Worked solution: a target Young's modulus among crystals that contain aluminium

Question: which of these 14 crystals that contain aluminium reaches a Young's modulus of 307.57 GPa, within 8.00 GPa? I answer it by calculating candidates one by one with PET-OMat-S in UPET 0.3.1. Earlier calculations give the formation energy of each candidate, as listed below.

```
candidate   structure  formation energy (eV/atom)
MnAlNiAu         Pmmm                      -0.276
Al4NiRhRu2       Pmm2                      -0.798
AlGa2P2N        I-4m2                      -0.344
AlB4P5             Cm                      -0.318
Al7Ag           P-6m2                       0.020
TiAl2Co        Pmn2_1                      -0.398
Zr2AlN       P6_3/mmc                      -1.129
Al4AgAu2Pt       P2_1                      -0.461
Sc5AlInN7          Cm                      -1.488
Al2InAs2N        Imm2                      -0.299
Al2PtIr        P4/mmm                      -0.939
Ti2NbAl8           Cm                      -0.350
YZr2Al3Ni3         Cm                      -0.632
AlIn2As2P        Imm2                      -0.315
```

I choose using a trend from earlier results for crystals that contain aluminium: where the formation energy is higher, the Young's modulus is mostly lower.

1. My first choice is AlGa2P2N, which gives 142.69 GPa.
2. Too low. I move to a lower formation energy and choose Zr2AlN (-1.129 eV/atom), which gives 205.43 GPa.
3. The value is too low, so the next candidate is Sc5AlInN7, with a lower formation energy of -1.488 eV/atom. It yields 312.96 GPa.

This crystal is the answer, and I need no further candidates.